The task is to find, among 12 crystals that contain silicon, one with a formation energy of -3.20 eV/atom ± 0.10 eV/atom. Candidates are calculated one after another with MACE-MPA-0 in MACE 0.3.16.

The table below summarises the mean nearest-neighbour distance for each candidate, taken from earlier calculations.

| candidate | structure | mean nearest-neighbour distance (Å) |
|---|---|---|
| Hf3Nb3Si2 | R32 | 2.66 |
| Zr3SiO8 | P-4m2 | 1.99 |
| La4Mn3RuSi4 | Pmm2 | 2.65 |
| Al3Si | P6_3/mmc | 2.76 |
| TaMoSi2Ge2 | I4_1md | 2.67 |
| Li4Hg2SiGeO8 | Pm | 1.86 |
| NbSiC2 | Cm | 1.93 |
| SrHfSi3O9 | P-6c2 | 1.74 |
| Cu2HgSiTe3Se | Cm | 2.52 |
| Ni4Ir4Si5Ge3 | Pm | 2.37 |
| AlIr2Si2 | P-3m1 | 2.42 |
| Zn3SiO5 | P4/nmm | 1.81 |

Among crystals that contain silicon, a larger mean nearest-neighbour distance has mostly gone together with a higher formation energy in earlier results. The search uses this as a guide.

We start with Cu2HgSiTe3Se. Its formation energy comes out as -0.18 eV/atom. The result lies above the target, which points to a smaller mean nearest-neighbour distance. The next candidate is SrHfSi3O9, with 1.74 Å, and it gives -3.23 eV/atom. This crystal is the one that was looked for, so the search ends here.